Tuning the Fermi velocity of SiGeSn2 (R3m): a search over strain along [11-20] under uniaxial stress

The Fermi velocity of SiGeSn2 (R3m) is calculated at several values of strain along [11-20] under uniaxial stress with PBE in VASP, until it reaches 4.961 ×10⁵ m/s to within 0.010 ×10⁵ m/s. Runs can be carried out at -1.2, 0, +1.2 and +2.4 %, and nowhere in between.

The search begins at −1.2 %, which gives 5.114 ×10⁵ m/s. A value above the target from the first run, taken at an end of the range, leaves only one direction open. Next in that direction is 0 %, with a result of 5.091 ×10⁵ m/s. Continuing in the same direction, the next run at +1.2 % gives 4.967 ×10⁵ m/s. As this is within the tolerance around the target, the search ends.

The runs discussed, in the order in which they were done:

\begin{tabular}{lr}
\hline
strain (\%) & mean Fermi velocity (×10⁵ m/s) \\
\hline
-1.2 & 5.114 \\
0 & 5.091 \\
1.2 & 4.967 \\
\hline
\end{tabular}